**Screening crystals of space group Cm that contain nitrogen by band gap**

The task is to find, among 14 crystals of space group Cm that contain nitrogen, the one with a band gap of 3.0 eV within 0.1 eV. Calculations with PBE in GPAW treat the candidates one by one. A separate method, PBEsol, supplies the relaxed crystal structures used here.

The candidates and their known mean atomic masses are as follows.

<table>
<tr><th>candidate</th><th>mean atomic mass (u)</th></tr>
<tr><td>ScAlGaN3</td><td>30.6</td></tr>
<tr><td>YSc4AlGaN7</td><td>33.1</td></tr>
<tr><td>Zr5HfN6O3</td><td>51.1</td></tr>
<tr><td>AlB3PN3</td><td>16.6</td></tr>
<tr><td>YSc3GaN5</td><td>36.4</td></tr>
<tr><td>Al2GaInN4</td><td>36.8</td></tr>
<tr><td>YSc3AlN5</td><td>32.1</td></tr>
<tr><td>ScAl3Ga2N6</td><td>29.1</td></tr>
<tr><td>YSc3InN5</td><td>40.9</td></tr>
<tr><td>Al3Ga3Bi2N4</td><td>63.7</td></tr>
<tr><td>Ga2InN3</td><td>49.4</td></tr>
<tr><td>ZrPt2GeN4</td><td>76.3</td></tr>
<tr><td>Zr3Hf2TiN4</td><td>73.5</td></tr>
<tr><td>Ga3AsPN</td><td>54.8</td></tr>
</table>

Among crystals of space group Cm that contain nitrogen, a higher mean atomic mass mostly goes with a smaller band gap, according to earlier results. The search uses this to choose candidates.

Zr3Hf2TiN4 comes first and gives 0.0 eV.

That is too low, so the next candidate has a lower mean atomic mass: ScAl3Ga2N6, with a mean atomic mass of 29.1 u. It gives 3.2 eV.

The last two results, joined by a straight line, point to a mean atomic mass of about 31.9 u. YSc3AlN5 (32.1 u) lies nearest and gives 0.3 eV.

Since the value lies below the target, the search picks ScAlGaN3, whose mean atomic mass of 30.6 u is lower. It gives 3.0 eV.

This crystal meets the target of 3.0 eV, so no further candidate follows.